The task here is to find the pressure at which the lattice parameter a of Al2Cu (antifluorite) comes to 5.570 Å, within 0.010 Å. We answer it by calculation with PBEsol in Quantum ESPRESSO. Only a discrete set of settings can be examined here, namely 0, 5, 10 and 20 GPa.

The search starts at 0 GPa, where the calculation gives 5.723 Å. It helps here to recall that pressure usually shortens the lattice parameters. The value obtained so far is too high, so the next run uses 5 GPa, on the side this indicates, and yields 5.638 Å. A straight line through the last two points meets the target at about 9.0 GPa. The nearest available setting, 10 GPa, yields 5.571 Å. That is within the tolerance, and the search stops here.